At which pressure does the lattice parameter c of LuYAl2O6 (I-42m) come to 7.3725 Å, within 0.0070 Å? This is determined here with PBE calculations carried out in the unnamed plane-wave code. It should be kept in mind that the runs are restricted to the settings 0, 5, 10, 15 and 20 GPa.

As a starting point, a run at 0 GPa yields 7.4434 Å. So far the value is too high. Since pressure usually shortens the lattice parameters, the next setting should lie on the side that corrects this, and 5 GPa was chosen. It gave 7.4072 Å. By a linear estimate from the two most recent runs, the target lies at about 9.8 GPa. The calculation at the nearest available setting, 10 GPa, gives 7.3718 Å. This result lies close enough to the target, so no further runs are needed.